Out of 11 crystals that contain manganese, the search looks for one with a mean nearest-neighbour distance of 2.6191 Å ± 0.0200 Å. Each candidate is calculated in turn with MACE-MPA-0 in MACE 0.3.16.

Listed below is the mean atomic mass of each candidate, which is known beforehand.

```json
[
  {"candidate": "YMn6Ge6 (P6/mmm)", "mean atomic mass (u)": 65.72},
  {"candidate": "Mn3CdTe4 (P-3m1)", "mean atomic mass (u)": 98.45},
  {"candidate": "Mn2Fe3Ni7 (Fmmm)", "mean atomic mass (u)": 57.36},
  {"candidate": "CaMnSnO4 (Imma)", "mean atomic mass (u)": 39.67},
  {"candidate": "MnCo5Pt2 (I4/mmm)", "mean atomic mass (u)": 92.47},
  {"candidate": "MnAlNiSi (F-43m)", "mean atomic mass (u)": 42.17},
  {"candidate": "La4MnFeRu2Si4 (I-42m)", "mean atomic mass (u)": 81.74},
  {"candidate": "LaMn2Ge2C (P4/mmm)", "mean atomic mass (u)": 67.68},
  {"candidate": "MnInO3 (P6_3/mmc)", "mean atomic mass (u)": 43.55},
  {"candidate": "MnNi5Pt2 (Cmmm)", "mean atomic mass (u)": 92.32},
  {"candidate": "Mn3SnN (P-4m2)", "mean atomic mass (u)": 59.51}
]
```

Earlier results for crystals that contain manganese show that those with a higher mean atomic mass mostly have a larger mean nearest-neighbour distance. This guides the choice of the next candidate. The first calculation, for Mn3SnN, yields 2.1472 Å. Too low, so the search moves to a higher mean atomic mass. Mn3CdTe4, with 98.45 u, gives 2.9183 Å. A straight line through the last two results puts the target at a mean atomic mass of about 83.34 u. Of the remaining candidates, La4MnFeRu2Si4 comes nearest (81.74 u) and gives 2.6217 Å. This value lies within the tolerance, which identifies the crystal sought. The search stops after three runs.